Goal: find the strain along [0001] under uniaxial stress that gives MgSiO3 (R3c) a minimum direct gap of 5.55 eV, to within 0.04 eV. Each run is an r2SCAN calculation in Quantum ESPRESSO. Geometries were taken from an earlier relaxation with PBE. The available settings are -3, -1.5, 0, +1.5 and +3 %. No other settings can be run.

Starting at 0 % yields 5.79 eV. The result is above the target. A single run cannot tell the direction, so the next one is at -1.5 %. It gives 5.97 eV. The linear estimate is about +2.0 %. We use +1.5 %, the nearest setting, and obtain 5.56 eV. This lies within the tolerance of the target. The search took three runs.